Question: at which strain along [1-100] under uniaxial stress does the volume per atom of Al3AsP2 (P3m1) reach 21.565 Å³, within 0.020 Å³? The answer is obtained from PBE calculations in the unnamed plane-wave code. Calculations are available only at -1.5, -0.75, 0, +0.75 and +1.5 %.

An initial calculation at 0 % gives 21.721 Å³.

It is known that stretching a crystal usually gives it more volume. As the value so far is too high, the search continued with -1.5 %. The result was 21.554 Å³. This is within the tolerance of the target, and the search ends.